The task is to determine the biaxial strain in the plane normal to [001] that brings the pressure of Si (diamond) to -1.62 GPa ± 0.20 GPa, by calculations with PBE in the unnamed plane-wave code. Runs can be performed at -3, -2.5, -2, -1.5, -0.5, +0.5, +1, +1.5, +2 and +2.5 % and at no other settings.

Starting at -2.5 %, the calculation returns 3.01 GPa. It is established that stretching a crystal lowers the pressure in it. With the value so far too high, the search continues at -1.5 %. The result is 1.75 GPa. The last two runs, joined by a straight line, meet the target near +1.17 %. Of the available settings, +1 % is closest. It gives -1.09 GPa. A straight line through the last two runs reaches the target at about +1.47 %. The nearest available setting is +1.5 %, which gives -1.60 GPa. The search ends here, after four runs. The result is within the tolerance.